Search over the strain along [001] under uniaxial stress for CsAu (CsCl type), target minimum direct gap 1.29 eV, tolerance 0.01 eV. Method PBEsol, program VASP 6.6.1. The calculations can be done at -3.6, -2.4, -1.2 and 0 % and at no other settings.

First run at -2.4 %: 1.26 eV. Below target. To find the direction, a second run at -3.6 %: 1.22 eV. A straight line through the last two runs reaches the target at about -1.5 %. Nearest available setting -1.2 %: 1.29 eV. The target was 1.29 eV, and this result is within tolerance. Done.

Below is a list of each run from first to last.

```json
[
  {"strain (%)": -2.4, "minimum direct gap (eV)": 1.26},
  {"strain (%)": -3.6, "minimum direct gap (eV)": 1.22},
  {"strain (%)": -1.2, "minimum direct gap (eV)": 1.29}
]
```